**Finding a crystal with a given effective hole mass among crystals that contain cadmium**

We had 13 crystals that contain cadmium and wanted one with an effective hole mass of 0.34 mₑ, give or take 0.01 mₑ. Each candidate took its own LDA calculation in GPAW 26.7.0, one after the other. Before any of this, the crystal structures had been relaxed with PBEsol. Here is the band gap for each candidate, as known from earlier calculations.

<table>
<tr><th>candidate</th><th>structure</th><th>band gap (eV)</th></tr>
<tr><td>Zn4CdSe5</td><td>R3m</td><td>0.67</td></tr>
<tr><td>Zn3CdS4</td><td>P-43m</td><td>1.59</td></tr>
<tr><td>MgCdSe2</td><td>P3m1</td><td>1.16</td></tr>
<tr><td>ZnCd2Sn3O6</td><td>Cm</td><td>0.97</td></tr>
<tr><td>Zn3CdTe4</td><td>P3m1</td><td>0.76</td></tr>
<tr><td>Zn3CdTe4</td><td>P-43m</td><td>0.88</td></tr>
<tr><td>Zn3CdSe4</td><td>P-43m</td><td>0.84</td></tr>
<tr><td>AlCd2CuTe4</td><td>I-42m</td><td>0.69</td></tr>
<tr><td>Mg2ZnCdS4</td><td>Pm</td><td>1.88</td></tr>
<tr><td>CdSe</td><td>wurtzite</td><td>0.41</td></tr>
<tr><td>Na2CdSe2</td><td>Ibam</td><td>1.12</td></tr>
<tr><td>Mg2Zn3CdS6</td><td>P31m</td><td>1.99</td></tr>
<tr><td>BaCdAsF</td><td>P4/nmm</td><td>0.84</td></tr>
</table>

Earlier results for crystals that contain cadmium showed that those with a larger band gap mostly had a larger effective hole mass. We used that to guide the choice.

We started with AlCd2CuTe4, which gave 0.16 mₑ. It was too low, so we went for a crystal with a larger band gap. That was Zn3CdS4, at 1.59 eV, and it came out at 0.34 mₑ. This was the crystal we wanted, so we stopped there.